## Adjustment of pressure to meet a density specification for TiMnO3 (R3c)

Target: a density of 4.93 g/cm³ for TiMnO3 (R3c), within 0.01 g/cm³. The setting varied is pressure, and the density is calculated with PBEsol using VASP 6.6.1. Only the following settings can be checked: 0, 2, 4 and 8 GPa.

The first run, at 2 GPa, gives 4.87 g/cm³. At this stage the value is too low. Given that pressure raises the density, 4 GPa is the setting to try. It returns 4.93 g/cm³. The result meets the target (4.93 g/cm³) within tolerance. Search complete.